Of 14 crystals of space group R3m that contain phosphorus, one is sought whose elastic constant C11 comes to 105.5 GPa, within 10.0 GPa. Each candidate is calculated in turn with SevenNet-0 in SevenNet.

The table gives the mean nearest-neighbour distance of the candidates, known from earlier calculations.

| candidate | mean nearest-neighbour distance (Å) |
|---|---|
| Al5As3P2 | 2.4159 |
| Ga2In5As6P | 2.5796 |
| GaB4AsP4 | 2.0058 |
| B8AsP3N4 | 1.6777 |
| B2PN | 1.6867 |
| Al2PN | 2.0121 |
| Ga3InSb2P2 | 2.4962 |
| Ga6BiPO14 | 1.8260 |
| GaBP2 | 2.0584 |
| MgRuBiP | 2.5129 |
| Al2Ga5As6P | 2.4607 |
| LaLuPCl | 2.7734 |
| GaIn3Sb2P2 | 2.5988 |
| Al2Ga5Sb4P3 | 2.4888 |

For crystals of space group R3m that contain phosphorus, earlier results link a larger mean nearest-neighbour distance to a lower elastic constant C11 in most cases. The choice of the next candidate follows this trend.

First comes GaBP2. Its elastic constant C11 is 151.7 GPa. To lower the result, a crystal with a larger mean nearest-neighbour distance is taken: Al5As3P2 (2.4159 Å). Its result is 131.1 GPa. This is too high, so the next candidate has a larger mean nearest-neighbour distance: Ga3InSb2P2, at 2.4962 Å. It gives 75.6 GPa. The last two results, joined by a straight line, call for a mean nearest-neighbour distance near 2.4529 Å. Among those left, Al2Ga5As6P (2.4607 Å) is closest. It gives 107.2 GPa. Al2Ga5As6P meets the target with 107.2 GPa, after four runs.